Finding the biaxial strain in the (001) plane that gives CuAgS (Cmcm) a desired density

The question here is at which biaxial strain in the (001) plane the density of CuAgS (Cmcm) reaches 6.555 g/cm³, within 0.010 g/cm³. Calculations with PBEsol in VASP 6.6.1 are used to answer it. Calculations are available only at the following settings: -3, -2, -1 and 0 %.

A first calculation at 0 % yields 6.393 g/cm³.

With the result too low, we can rely on a simple physical fact: stretching a crystal usually lowers its density. The setting that this suggests next is -2 %, and it gives 6.521 g/cm³.

Following a straight line through the previous two results leads to about -2.5 %, so the next run is at -3 %. It gives 6.591 g/cm³.

Neither -3 % nor -2 % gives a result within the tolerance, although the target of 6.555 g/cm³ lies between their results. Since they are neighbouring settings, there is nothing left to try. We report -2 % as the closest, with 6.521 g/cm³, and note that a straight line between the two results reaches the target near -2.5 %.